TiSnN2 (R-3m): finding the pressure that gives the wanted volume per atom

For TiSnN2 (R-3m), which pressure gives a volume per atom of 11.596 Å³? A result within 0.060 Å³ counts. We find out with PET-OMAD-S in UPET. The calculations can be done at 0, 5, 10 and 15 GPa. No other settings are available.

Our first setting is 0 GPa. It gives 12.059 Å³. The last value was too high. Since pressure lowers the volume per atom, the right move is toward 5 GPa. The result there is 11.711 Å³.

Good direction, but we need more. At 15 GPa the result is 11.131 Å³. The target is somewhere between the runs at 5 GPa and 15 GPa. We pick 10 GPa from that range. The result is 11.402 Å³. Neither 5 GPa nor 10 GPa gives a result within the tolerance. These two settings sit next to each other, and 11.596 Å³ lies between what they give. So there is no setting left to try. The nearest result comes from 5 GPa: 11.711 Å³. Joining the two results with a straight line gives about 6.9 GPa for the target.